# Finding the biaxial strain in the (001) plane that gives W5Mo2 (I4/mmm) a chosen volume per atom

Let's find the biaxial strain in the (001) plane at which the volume per atom of W5Mo2 (I4/mmm) hits 16.2 Å³, within 0.1 Å³. We use SIESTA with PBEsol for each run. The list of possible settings is short: -1.2, 0, +1.2 and +2.4 %. Nothing outside that list can be run.

We begin at 0 %, which gives 15.7 Å³. Here the physics tells us where to go: stretching a crystal usually gives it more volume. Our value is too low, so we step to +1.2 % and get 15.9 Å³. The linear estimate from the last two runs is about +3.0 %. We take +2.4 %, the nearest setting we have, which gives 16.2 Å³. This is close enough to 16.2 Å³, and we can stop after three runs.